The aim was to find the biaxial strain in the (0001) plane that brings the density of BaZrSi3O9 (P-6c2) to 3.67 g/cm³, within 0.01 g/cm³. The calculations used PBE in VASP 6.6.1. The calculations are limited to -4.5, -3, -1.5 and 0 %.

At −3 %, the first calculation gave 3.81 g/cm³. So far the result is too high. It is known that stretching a crystal usually lowers its density. The search therefore moves to 0 %. There the value is 3.68 g/cm³. This lies within the tolerance of the target value. No further runs are needed.